Question: at which biaxial strain in the (0001) plane does the in-plane stress of Ti (hcp) reach -2.123 GPa, within 0.200 GPa? I answer it with PBE calculations in VASP. My calculations are restricted to -1, -0.5, +0.5 and +1 %, so the answer has to come from those runs.

I start at -0.5 %, which gives -0.972 GPa.

The value so far is too high. Since more stretching needs more tensile stress, I moved to -1 %, which gives -2.000 GPa.

That is within the tolerance, so I stop here after two runs.